The aim was a uniaxial stress of 0.7 GPa for Y4AsClO4 (P2/m), with a tolerance of 0.1 GPa, reached by varying the strain along [010] under uniaxial stress. All runs were done in GPAW 26.7.0 at the PBE level. Runs were available for -1, -0.5, +0.5 and +1 %, and only for these.

Starting at -0.5 %, the calculation returned -0.7 GPa. The result up to this point was too low, and more stretching needs more tensile stress. The search accordingly moved to +1 %, where the value was 1.3 GPa.

Taking a straight line through the previous two runs, the target lay at about +0.55 %. +0.5 % was the nearest setting available and gave 0.7 GPa. The search ended here, since the result was within the tolerance.